The aim is to find, among 16 crystals that contain beryllium, one with a density of 3.1 g/cm³ within 0.3 g/cm³. Candidates are calculated one at a time with PBE in the unnamed code.

Each candidate's mean atomic mass is known beforehand and given in the table.

```
candidate,mean atomic mass (u)
Be2Cd2S (P4mm),55
BeAl6 (Cmmm),24
Be2Rh (R-3m),40
Be2Pt (P4/mmm),71
BeH (zinc blende),5
Be3H (Cu3Au type),7
Sr3Be (I4/mmm),68
BeBi2Se6 (P-3m1),100
ZnBe3Te4 (P-4m2),75
MgZnBeCdTe4 (P1),90
BeTe2 (Ibam),88
BeS (P4_2/mbc),21
BaBeC5 (R-3m),29
BeSn2S3 (Pm),57
NaBe2 (P4/nmm),14
Be3Au2 (P-3m1),84
```

The choice is guided by earlier results for crystals that contain beryllium: in these, a higher mean atomic mass mostly accompanies a higher density.

Starting with MgZnBeCdTe4, the result is 4.9 g/cm³. Since the result is too high, Sr3Be is chosen next for its lower mean atomic mass of 68 u. The result is 2.9 g/cm³. Sr3Be meets the target with 2.9 g/cm³, after two runs.